## Maximum zone-centre phonon frequency without LO shift as the selection criterion among crystals that contain molybdenum

Which of 11 crystals that contain molybdenum has a maximum zone-centre phonon frequency without LO shift of 360 cm⁻¹, within 7 cm⁻¹? To answer this, r2SCAN+rVV10 calculations in the unnamed code were run for one candidate at a time. For reference, the candidates' volumes per atom from earlier calculations were as follows.

```
candidate          volume per atom (Å³)
NbMoS4 (P-6m2)                     18.8
MoTe2 (P-6m2)                      26.6
NbMoTe4 (P-6m2)                    26.4
MoSnTe4 (P-6m2)                    28.4
AlOs2Mo (Heusler)                  14.2
Mo2Te3Se (P3m1)                    24.3
MoTe2 (R3m)                        25.8
WMoTe4 (P-6m2)                     25.7
MoO3 (P2_1/m)                      12.3
MoTeSe (P6_3mc)                    23.0
WMoTe2Se2 (P3m1)                   23.1
```

The choice of candidates followed a trend seen in earlier results for crystals that contain molybdenum: where the volume per atom was larger, the maximum zone-centre phonon frequency without LO shift was mostly lower.

1. For NbMoTe4, the first candidate, the result was 279 cm⁻¹.
2. Since the value fell short of the target, Mo2Te3Se was chosen for its smaller volume per atom of 24.3 Å³. Its result was 318 cm⁻¹.
3. A linear estimate from the last two results placed the target near a volume per atom of 22.0 Å³. The closest candidate left was MoTeSe, at 23.0 Å³, which gave 325 cm⁻¹.
4. Too low. A smaller volume per atom was sought, and NbMoS4, at 18.8 Å³, gave 450 cm⁻¹.

Search outcome: no match after four runs. Expected volume per atom of the wanted crystal, from the data and the search rule: 18.8 Å³ to 23.0 Å³. Untried candidates in that range: none. Closest result: MoTeSe, 325 cm⁻¹.